Goal: a band gap of 0.564 eV for Si5Ge (Pmma), within 0.004 eV, set by pressure. All runs are PBE calculations in PySCF. The available settings are limited to 0, 1.5, 3 and 4.5 GPa. No other values can be run.

At 1.5 GPa, the result is 0.590 eV.

Above target, direction unknown. Next run at 3 GPa: 0.563 eV.

The target is met within the tolerance, which ends the search.